**The density of LaScTa2O8 (Cm) as a function of the strain along [100] under uniaxial stress**

A search was made for the strain along [100] under uniaxial stress at which the density of LaScTa2O8 (Cm) equals 6.793 g/cm³ to within 0.009 g/cm³, using MACE-MPA-0 as implemented in MACE. Only the settings -2, -1, 0, +1 and +2 % can be examined, as the runs are restricted to these values.

Starting at 0 %, the calculation gives 6.711 g/cm³. Because stretching a crystal usually lowers its density, a result that is too low points to the side of the range where -2 % lies, and the run at that setting gave 6.796 g/cm³. This is close enough to the target of 6.793 g/cm³, and the search ended after two runs. Exactly 6.793 g/cm³ would correspond, by interpolation between the runs, to roughly -1.93 %.